Biaxial strain in the (001) plane and the minimum direct gap of AlGaInP3 (Imm2)

At which biaxial strain in the (001) plane does the minimum direct gap of AlGaInP3 (Imm2) reach 1.247 eV, within 0.009 eV? Calculations with PBE in Quantum ESPRESSO 7.5 answer this. We can compute results at -2, -1, 0, +1 and +2 %, and at no other setting.

At 0 %, the first run yields 1.343 eV. This is too high. One run does not show which way to go. So a second run is made at +1 %. It gives 1.294 eV. A linear estimate from the last two runs points to about +2.0 %. We run the closest setting, +2 %, and get 1.241 eV. The run at +2 % gives 1.241 eV, close enough to 1.247 eV. In total, three runs were needed.

The table below lists all runs in the order they were made.

| strain (%) | minimum direct gap (eV) |
|---|---|
| 0 | 1.343 |
| 1 | 1.294 |
| 2 | 1.241 |